For AlIr (CsCl type), we look for the pressure at which the mean nearest-neighbour distance comes to 2.599 Å, allowing 0.001 Å either way. We use PBE in GPAW for each calculation. Only the settings 0, 2, 4, 6 and 8 GPa can be used for the runs, so we have to pick from this list.

We start at 0 GPa and get 2.613 Å. The current result is too high. We can use what we know, namely that pressure usually brings the atoms closer together, to pick 2 GPa as the next setting. It gives 2.606 Å. A straight line through the last two runs reaches the target at about 4.0 GPa. The nearest setting available is 4 GPa, and it gives 2.599 Å. This result is within the tolerance, and we are done after three runs.